**Crystals of four elements selected by their elastic constant C12**

One by one, 14 crystals of four elements are calculated with PET-OMat-S in UPET 0.3.1, with the goal of finding an elastic constant C12 of 179.22 GPa within 6.00 GPa. For each candidate, the table below lists the volume per atom obtained in earlier calculations.

```
candidate   structure  volume per atom (Å³)
Ta3V2CrC6         P-6                  10.9
ZrNbCN           P3m1                  11.8
HfNbCrN3         P3m1                  10.5
AlCo4Ni2Pt       R-3m                  11.8
Mg2ZnTe2S        P3m1                  29.3
ScAl2RuO6          R3                  10.0
CsLiCoF4       P4/mmm                  17.2
Nb2InAsS4       P-3m1                  20.5
NbMoCN           P3m1                  10.9
YHf3Mn3Ge6       P6mm                  17.8
Na4Ca2CS2      P4/mmm                  23.1
Ba2Pd4As3P       P4mm                  22.4
AlGa2AsP2        P3m1                  21.8
LuTaP2Cl2        R-3m                  21.4
```

The choice of candidates is guided by earlier results for crystals of four elements, in which a larger volume per atom usually came with a lower elastic constant C12.

The first candidate is Na4Ca2CS2, and its elastic constant C12 comes out as 24.28 GPa.

Being below the target, this result leads us to HfNbCrN3, which has a smaller volume per atom of 10.5 Å³. The calculation returns 185.63 GPa.

Being above the target, this result leads us to NbMoCN, which has a larger volume per atom of 10.9 Å³. The calculation returns 181.21 GPa.

The search thus ends with this crystal, which matches the target of 179.22 GPa within the tolerance. In total it took three runs.